At which strain along [010] under uniaxial stress does the mean nearest-neighbour distance of SnBi2Se2S (Imm2) reach 3.0021 Å, within 0.0005 Å? I answer this with PBE calculations in CP2K 2026.2. Only the following settings can be used for a run: -0.5, 0, +0.5 and +1 %.

The run at 0 % comes first and gives 3.0067 Å. Too high so far. I need a second point to see the direction, and the run at +0.5 % gives 3.0022 Å. That is within the tolerance, so the search stops here.